### Search among crystals that contain iron for a prescribed net spin moment per atom

From a set of 11 crystals that contain iron, a crystal with a net spin moment per atom of 0.36 μB, within 0.07 μB, is to be found by successive SCAN calculations with VASP. The crystal structures were not relaxed in these calculations but taken from a prior relaxation with PBEsol.

Values of the density of states near the Fermi level from earlier calculations are given below for all candidates.

```
candidate	structure	DOS within 0.2 eV of the Fermi level (states/eV per atom)
Fe2AsCl	R3m	0.71
Fe5Co2Pd2Pt	Amm2	0.67
MnFe2Ni	P2/m	0.96
MnFe2Ni5	Cmmm	0.66
FeNi	R-3m	0.85
Fe2Ni3Pt3	Pmm2	0.54
FeNiB2	I-4m2	0.40
FePtB2	I-4m2	0.27
Fe3Sn2	R-3m	0.46
FeCu	WC type	0.61
FeCoNiPt	Pmmm	0.44
```

The choice of candidates is guided by earlier results for crystals that contain iron, in which those with a higher density of states near the Fermi level mostly show a larger net spin moment per atom. For Fe5Co2Pd2Pt, chosen as the starting candidate, the net spin moment per atom is found to be 1.99 μB. As the result is too high, FePtB2 is calculated next, its density of states near the Fermi level of 0.27 states/eV per atom being lower. It yields 0.31 μB. This crystal is therefore the one sought, and the search was ended after two runs.